**Search over strain along [0001] under uniaxial stress for a target density in InCuO2 (P3m1)**

The strain along [0001] under uniaxial stress is sought at which InCuO2 (P3m1) has a density of 6.31 g/cm³ (tolerance 0.01 g/cm³). Runs are done with PBEsol in VASP. The search is confined to 0, +1, +2 and +3 %, since runs are possible at these settings only.

Run 1 at 0 %: 6.41 g/cm³. The result so far is too high, and stretching a crystal usually lowers its density. On that basis the search continues with +2 %, which returns 6.35 g/cm³. The last two runs, joined by a straight line, point to roughly +3.3 %. Run at +3 %: 6.32 g/cm³. This is within tolerance of the target, and the search ends.

The following table records each of the runs above in the sequence in which they were made.

| strain (%) | density (g/cm³) |
|---|---|
| 0 | 6.41 |
| 2 | 6.35 |
| 3 | 6.32 |